**The biaxial strain in the (001) plane at which SrBiO3 (P2_1/c) reaches a chosen minimum direct gap**

The task is to find the biaxial strain in the (001) plane at which the minimum direct gap of SrBiO3 (P2_1/c) reaches 1.052 eV, within 0.010 eV. We answer it with PBEsol calculations in CP2K. The calculations use crystal structures that had already been relaxed with another method, r2SCAN. Here the available settings are 0, +1.5, +3 and +4.5 %, and results exist for no others.

We begin at 0 % and obtain 1.151 eV. We started at one end of the available settings, and the value there is too high. Only the settings on the opposite side can help, so the next run uses +3 % and yields 0.960 eV. A linear estimate based on the last two runs gives about +1.6 %. The nearest possible setting, +1.5 %, yields 1.050 eV. This is within the tolerance, so the search ends here after three runs.